# Finding the biaxial strain in the (111) plane that gives KBr (rock salt) a target volume per atom

At which biaxial strain in the (111) plane does KBr (rock salt) attain a volume per atom of 35.195 Å³, within 0.050 Å³? SCAN calculations in GPAW 26.7.0 address this. Within this study, simulations are restricted to -2.4, -1.6, -0.8 and 0 %.

The first run, at −1.6 %, gives 34.827 Å³. The value so far is too low. Since stretching a crystal usually gives it more volume, the next run uses −0.8 % and gives 35.097 Å³. Further along, at 0 %, the result is 35.352 Å³. For the target of 35.195 Å³, the two neighbouring settings −0.8 % and 0 % give results on either side, both outside the tolerance. Closest among them is −0.8 %, with 35.097 Å³. Drawing a straight line between the two results gives about −0.49 %.